This problem asks for the strain along [001] under uniaxial stress that brings the minimum direct gap of Zr3HfO8 (P-4m2) to 4.09 eV, within 0.01 eV. Each run is a PBE calculation in GPAW. Runs are possible at -2.4, -1.6, -0.8 and 0 %, and at no intermediate or other setting.

At 0 %, the first calculation yields 4.14 eV. The first run, at the extreme setting, gave a value that was too high, which leaves only one direction open. The run at -0.8 % comes next and yields 4.12 eV. The direction was correct but the step was insufficient. At -1.6 %, further along, the result is 4.09 eV. This lies within the tolerance of the target value, and no further runs are needed.